**Searching among crystals that contain tellurium for a given band gap**

The task is to find which of 8 crystals that contain tellurium has a band gap of 0.47 eV, within 0.08 eV. The band gap is calculated with mBJ in VASP, one candidate at a time. A word on the structures: they were relaxed with PBE before the calculations reported here.

The mean atomic mass is already known for all candidates. It is listed in the following table.

| candidate | mean atomic mass (u) |
|---|---|
| Sn3TeSeS (Imm2) | 99.13 |
| InTe (I4/mcm) | 121.21 |
| Ge2PbTe3 (P-3m1) | 122.54 |
| ZnTe (zinc blende) | 96.49 |
| ZnBeTeSe (P3m1) | 70.24 |
| SnTe2O6 (Pa-3) | 52.21 |
| Cu2HgSiTe4 (I-4) | 108.27 |
| Cd3TeSeS (Cm) | 95.98 |

Within crystals that contain tellurium, earlier results show a higher mean atomic mass mostly paired with a smaller band gap, and this is what guides the choice here.

We begin with ZnBeTeSe and obtain 2.03 eV. To bring the value down, we move to a higher mean atomic mass and take Cd3TeSeS, at 95.98 u. The calculation gives 1.19 eV. A straight line through the last two points meets the target at a mean atomic mass of about 118.04 u. The nearest candidate left, InTe with 121.21 u, gives 0.23 eV. A linear estimate from the last two results places the target near a mean atomic mass of 114.90 u. The closest candidate left is Cu2HgSiTe4, with 108.27 u. It yields 0.62 eV. After four runs, the search stops here with nothing found. Read together with the rule that guided the choice of candidates, the results place the mean atomic mass of the wanted crystal between 108.27 u and 121.21 u. No candidate that remains untried has a mean atomic mass in that interval, and the nearest value obtained was 0.62 eV, for Cu2HgSiTe4.